Searching crystals of four elements for a target minimum direct gap

Using optB88-vdW in CP2K 2026.2, we calculate the minimum direct gap of 12 crystals of four elements one after the other until one of them comes within 0.10 eV of 4.58 eV. Before these calculations, the structures were relaxed with a different method, r2SCAN. For every candidate we already know the mean atomic mass, as listed below.

| candidate | structure | mean atomic mass (u) |
|---|---|---|
| ScGaIn4N6 | Cm | 54.83 |
| Ba2TiSnO6 | P4/mmm | 53.72 |
| LaYV2O8 | I-4 | 38.14 |
| Rb2CuSbCl6 | Fm-3m | 56.89 |
| Tl2SnPbF6 | P4/mmm | 84.87 |
| ZrZnCu2Se4 | I-42m | 74.95 |
| SrCaAsI | Pmm2 | 82.38 |
| SrTe2C2N2 | C2/c | 56.41 |
| YAlGa2N4 | I-4 | 38.92 |
| Lu2YScO6 | R3 | 57.98 |
| Sr3ZrHf2O9 | P4/mmm | 57.00 |
| Na4WMoO8 | F-43m | 35.70 |

In crystals of four elements, as earlier results show, the minimum direct gap mostly decreases as the mean atomic mass becomes higher. This served as our guide in the search.

For YAlGa2N4, the first candidate, the calculated minimum direct gap is 2.53 eV. The last result falls short, so we go to Na4WMoO8, where the mean atomic mass is lower (35.70 u). The calculation gives 4.52 eV. This crystal therefore meets the requirement, which completes the search after two runs.